The aim is to locate the strain along [0001] under uniaxial stress for which the volume per atom of Ge3N4 (P6_3/m) comes to 12.56 Å³ within 0.02 Å³, using PBEsol in VASP. We can run the calculation at -1.5, 0, +1.5 and +3 % and at no other setting.

Starting at 0 %, the calculation yields 12.36 Å³. At this point the result is too low. We know that stretching a crystal usually gives it more volume, so the search moves to +1.5 %, and that run gives 12.46 Å³. A straight line through the last two runs reaches the target at about +3.0 %. The nearest available setting is +3 %, which gives 12.57 Å³. That is within the tolerance of the target, so the search stops here.